Screening crystals of space group Amm2 by maximum zone-centre phonon frequency without LO shift

The maximum zone-centre phonon frequency without LO shift should be 754.12 cm⁻¹, within 30.00 cm⁻¹. Candidates: 11 crystals of space group Amm2, calculated in turn with SevenNet-l3i5 in SevenNet. The candidates and their mean nearest-neighbour distances, as found in earlier calculations, are as follows.

| candidate | mean nearest-neighbour distance (Å) |
|---|---|
| MgCdS2O8 | 1.594 |
| Sr2ScTaO6 | 2.128 |
| Sr2ZrTiO6 | 2.079 |
| BaCaSn2O6 | 2.174 |
| In4AsP3 | 2.591 |
| V7WCN5 | 2.010 |
| CaCdS2O8 | 1.633 |
| Ba2Zr2Se5S | 2.827 |
| W2Si3Ge | 2.639 |
| RbB3C5 | 1.653 |
| SrCdS2O8 | 1.651 |

In earlier results for crystals of space group Amm2, mean nearest-neighbour distance and maximum zone-centre phonon frequency without LO shift mostly move in opposite directions: a larger mean nearest-neighbour distance goes with a lower maximum zone-centre phonon frequency without LO shift. The next candidate is chosen on that basis.

The first candidate is RbB3C5. Its maximum zone-centre phonon frequency without LO shift comes out as 1351.39 cm⁻¹. To bring the value down, In4AsP3 is chosen for its larger mean nearest-neighbour distance (2.591 Å). Result: 322.05 cm⁻¹. From the last two results on a straight line, the target lies at about 2.197 Å in mean nearest-neighbour distance. The run on BaCaSn2O6 (2.174 Å) gives 722.99 cm⁻¹. Linear estimate: target near mean nearest-neighbour distance 2.142 Å. Sr2ScTaO6, at 2.128 Å, is closest among those left and gives 768.62 cm⁻¹. This crystal meets the target within the tolerance. The search stops here.